Calculations with MACE-MPA-0 in MACE 0.3.16 are used to find the strain along [010] under uniaxial stress that brings the uniaxial stress of Ti3PdSi4 (Pc) to 0.781 GPa, within 0.070 GPa. Calculations can be done at -2, -1, +1 and +2 % and at no other setting.

Starting at -1 %, the result is -0.358 GPa.
It is known that more stretching needs more tensile stress. With the current value too low, the search continues at +1 %, which yields 0.391 GPa.
The last two runs, joined by a straight line, point to about +2.0 %. At +2 %, the nearest setting available, the result is 0.814 GPa.
This is within the tolerance, and the search ends.

For reference, the runs are listed below in the sequence in which they were performed.

| strain (%) | uniaxial stress (GPa) |
|---|---|
| -1 | -0.358 |
| 1 | 0.391 |
| 2 | 0.814 |